Goal: a mean nearest-neighbour distance of 2.41 Å, within 0.01 Å, among 8 crystals of two elements. One candidate per run, calculated with AM05 in VASP 6.6.1. The mean atomic mass is available for all candidates beforehand:

```
candidate	structure	mean atomic mass (u)
LaAg2	P6/mmm	118
Ta3W5	Pmmm	183
Ge2Sn	P-6m2	88
Cu2Ir	I4/mmm	106
Cu2Sb	P4/nmm	83
Li3N	P6/mmm	9
Ga12Mo	Im-3	72
GaBi	zinc blende	139
```

The choice is guided by earlier results for crystals of two elements: a higher mean atomic mass there mostly comes with a larger mean nearest-neighbour distance.

First, LaAg2 is calculated. Its mean nearest-neighbour distance is 2.94 Å.

To lower the result, Li3N is tried, with a lower mean atomic mass of 9 u. It gives 2.02 Å.

The linear estimate from the last two results is a mean atomic mass of about 55 u. The closest candidate left is Ga12Mo, at 72 u, which gives 2.74 Å.

The search ended without a match. Based on the results so far and the search rule, the wanted crystal should have a mean atomic mass between 9 u and 72 u, but no untried candidate falls in that range. The closest result was that of Ga12Mo, at 2.74 Å.